Among 14 crystals of space group C2/m, one with a band gap of 2.665 eV within 0.200 eV is searched for. Each candidate is calculated in turn with PW91 using SIESTA. For each candidate, the formation energy from previous calculations is shown in the table below.

| candidate | formation energy (eV/atom) |
|---|---|
| Sc2Si2O7 | −3.34 |
| Ba2GePbF12 | −2.98 |
| AlRuSb2O6 | −1.34 |
| AlInO3 | −2.18 |
| Y4NbBi2SbO14 | −2.62 |
| Lu2O3 | −3.62 |
| Cd6Se5S | −0.54 |
| ZrTa5C6 | −0.76 |
| ZrAl5C6 | 0.27 |
| Pb8Se5S3 | −0.64 |
| LiNbO3 | −2.63 |
| TiZnO3 | −2.44 |
| Ta2Cl | −0.09 |
| Ta2I | 0.48 |

Earlier results for crystals of space group C2/m show that those with a higher formation energy mostly have a smaller band gap. This is used to guide the choice of candidates.

First, Pb8Se5S3 is calculated. Its band gap is 0.553 eV. This is too low, so a crystal with a lower formation energy is taken next: TiZnO3, with −2.44 eV/atom. It gives 2.085 eV. A straight line through the last two points meets the target at a formation energy of about −3.12 eV/atom. The nearest remaining crystal is Ba2GePbF12 (−2.98 eV/atom), which gives 2.586 eV. This crystal is therefore the one that was sought, and the search ends.